Biaxial strain in the (001) plane needed to reach a target volume per atom in TiCu (P4/nmm)

For TiCu (P4/nmm), the question is which biaxial strain in the (001) plane gives a volume per atom of 14.459 Å³, within 0.020 Å³. Calculations with PBE, run in GPAW 26.7.0, are used to answer it. Calculations are available only at the following settings: 0, +1, +2 and +3 %.

We begin at +3 %, where the calculation gives 14.888 Å³. Because stretching a crystal usually gives it more volume, a result that is too high tells us which side to search on. The next run uses +1 % and gives 14.591 Å³. A straight line through the last two runs reaches the target at about +0.1 %. The nearest available setting is 0 %, which gives 14.464 Å³. This meets the target within the tolerance, and the search stops after three runs.

For reference, the runs described in this section are listed below in the order they were performed.

```
strain (%)	volume per atom (Å³)
3	14.888
1	14.591
0	14.464
```